Selection among films with (11-20) faces that contain oxygen by electron affinity

Objective: identify which of 11 films with (11-20) faces that contain oxygen has an electron affinity of 4.22 eV, within 0.10 eV. The electron affinity is calculated with PBE in GPAW 26.7.0, one candidate at a time. Structural relaxation was done separately, with PBEsol, prior to these calculations.

Band gap for each candidate, from earlier calculations:

```
candidate            crystal structure                   film  band gap (eV)
MgZnCdO3(11-20)                   P3m1                 10.0 Å          1.173
Li2TaNbO6(11-20)                   R-3                 10.3 Å          3.169
CaHfO2F2(11-20)                    R3m                  7.4 Å          4.161
MgZn3O4(11-20)                    P3m1                  8.1 Å          1.694
MgBeO2(11-20)                     P3m1                 10.5 Å          3.455
ScAlO3(11-20)                      R3c                  7.6 Å          3.688
MgSnO3(11-20)                      R-3                 10.6 Å          1.300
MgZnO2(11-20)                     P3m1                  9.8 Å          2.129
CaSb2O6(11-20)                   P-31m                 10.5 Å          1.756
LiAlO2(11-20)                     R-3m                  8.4 Å          3.537
Zn5Si5C5S3O2(11-20)                  –  8 Å, O at the surface          0.536
```

Among films with (11-20) faces that contain oxygen, band gap and electron affinity mostly move in opposite directions in earlier results: a larger band gap goes with a smaller electron affinity. The search uses this.

1. Li2TaNbO6(11-20) is calculated first. Its electron affinity is 3.81 eV.
2. To raise the value, a crystal with a smaller band gap is taken: MgZnO2(11-20), at 2.129 eV. Its result is 3.59 eV.
3. Against the rule of thumb, MgZnO2(11-20) moved the result away from the target. The band gap does not determine the outcome alone. The search goes on. Since the value falls short of the target, MgZn3O4(11-20) is chosen next for its smaller band gap of 1.694 eV. Result: 4.19 eV.

This crystal is the one sought. The search is complete.